Target: a lattice parameter a of 11.14 Å for FeSb2S4 (Pnma), with a tolerance of 0.03 Å. We vary the pressure and calculate each case with r2SCAN in VASP. The settings we can actually compute are 0, 2, 4 and 8 GPa, and no others.

The first calculation is at 0 GPa, and it gives 11.29 Å. We are too high at the moment. We know that pressure usually shortens the lattice parameters. That points to 2 GPa, which gives 11.13 Å. That is inside the tolerance. No further runs are needed.